**Effect of biaxial strain in the (001) plane on the birefringence of C (diamond)**

This section determines, by PBE+D4 calculations in the unnamed plane-wave code, the biaxial strain in the (001) plane for which the birefringence of C (diamond) is 0.0443, within 0.0020. Runs are restricted to the settings -1.5, -1, -0.5 and 0 %.

The initial run is made at -1 % and gives 0.0290. The result falls short of the target, but one run does not indicate the direction of change. A second run at -0.5 % gives 0.0145. A straight line through the last two runs reaches the target at about -1.53 %. The nearest available setting, -1.5 %, gives 0.0435. This satisfies the tolerance. In total the search comprised three runs.